# Finding the biaxial strain in the (0001) plane that gives In4Se3S (P3m1) a chosen volume per atom

The question: at which biaxial strain in the (0001) plane does the volume per atom of In4Se3S (P3m1) reach 27.420 Å³, within 0.060 Å³? Calculations with LDA in CP2K answer it. Runs are available only at -2, -1, 0, +1 and +2 %.

The search starts at +2 %, which gives 27.951 Å³. So far the value is too high. We know that stretching a crystal usually gives it more volume. The search therefore moves to 0 %. The result is 27.401 Å³. This meets the target within the tolerance. The search took two runs.